Calculations with PBE+D3(BJ) in VASP 6.6.1 were made one candidate at a time to find which of 11 tellurium-doped crystals had a gap between filled and empty levels of 0.25 eV, with a tolerance of 0.03 eV. Earlier calculations had already given the change in volume per atom for every candidate. These values are collected below.

| candidate | crystal structure | defect | change in volume (%) |
|---|---|---|---|
| ZrHfSeS3 | P3m1 | Te-doped, cell of 24 atoms | 3.1 |
| Hf2Sn2Se5S3 | Pm | Te-doped, cell of 24 atoms | 1.6 |
| ZrHfCl8 | P2 | Te-doped, cell of 30 atoms | 1.9 |
| Ta2PdBr3N3 | Cm | Te-doped, cell of 27 atoms | 0.4 |
| MgCdI2Br2 | Pmm2 | Te-doped, cell of 24 atoms | -0.6 |
| WS2 | P6_3/mmc | Te-doped, cell of 24 atoms | 3.0 |
| YIO | P4/nmm | Te-doped, cell of 24 atoms | -0.1 |
| W3MoSe8 | Pmm2 | Te-doped, cell of 24 atoms | 1.6 |
| CuI | P3m1 | Te-doped, cell of 36 atoms | -0.2 |
| Hf3SeS5 | P3m1 | Te-doped, cell of 36 atoms | 2.1 |
| NbCl4 | C2/m | Te-doped, cell of 30 atoms | 2.1 |

The selection was guided by earlier results for tellurium-doped crystals, in which the gap between filled and empty levels was mostly larger where the change in volume per atom was larger.

Starting with Te-doped W3MoSe8, the calculation gave 0.78 eV.

As the value was above the target, Te-doped MgCdI2Br2 was calculated next, having a smaller change in volume per atom, -0.6 %. It gave 0.26 eV.

This crystal matched the target, and the search was complete after two runs.